### A search over share of Ir replaced by Co for a given density in InFe3Ir4 (Pmmm)

To see at which share of Ir replaced by Co InFe3Ir4 (Pmmm) attains a density of 15.641 g/cm³, within 0.300 g/cm³, we run a sequence of calculations with PBEsol in the unnamed plane-wave code. We should keep in mind that runs can only be made at the following settings: 0, 25, 50, 75 and 100 %.

The first calculation is done at 100 %. It gives 9.006 g/cm³. The first run used a setting at one end of the available range, and its value came out too low. Only settings on one side remain, so the next run uses 75 %. It gives 10.828 g/cm³. The straight line through the two most recent results crosses the target close to 9 %. So we run at 0 %, the nearest setting, and get 15.517 g/cm³. That meets the tolerance, and we can stop after three runs.